**Searching crystals of space group Immm for a given mean nearest-neighbour distance**

The question here is which of 12 crystals of space group Immm has a mean nearest-neighbour distance of 2.92 Å, within 0.03 Å. We calculate the mean nearest-neighbour distance one candidate at a time with PBEsol in the unnamed code.

The mean atomic mass is known for each crystal on the list:

```
candidate	mean atomic mass (u)
Li4AgBr2Cl3	40.18
In3Au	135.36
Ti2VC3	30.45
Ta2CrC3	74.99
Hf2Ta3C5	95.99
BaSr3O8	44.02
Ti2MoN3	38.95
Hf2SiSnO8	52.65
AlIn2Fe3Co6	64.81
Li2MnO2	20.16
RbO	50.73
ZrTiSi2O8	26.94
```

We can use a trend from earlier results: among crystals of space group Immm, the mean atomic mass and the mean nearest-neighbour distance mostly rise together. So when the mean nearest-neighbour distance should be larger, we pick a candidate whose mean atomic mass is higher.

Our first choice is Li2MnO2, and we get 1.93 Å. With the value below the target, In3Au is tried next for its higher mean atomic mass of 135.36 u. The result is 2.90 Å. This result is close enough to 2.92 Å, which makes it the crystal we were after.